**Which biaxial strain in the (001) plane gives Co3Ir (Cmmm) the wanted net spin moment per atom**

Here is how I found the biaxial strain in the (001) plane at which Co3Ir (Cmmm) has a net spin moment per atom of 1.299 μB, to within 0.010 μB. All runs were done with PBEsol in VASP 6.6.1. I should add that I can only run the calculations at -3, -1.5, 0, +1.5 and +3 % and at nothing in between.

I started at 0 % and got 1.189 μB. The value was too low. A single run says nothing about the direction, so the second run went to +1.5 %, where the result was 1.259 μB. The last two runs, joined by a straight line, point to about +2.4 %. I ran the nearest setting available, +3 %, which came out at 1.294 μB. Since this lies within the tolerance, the search was complete after three runs.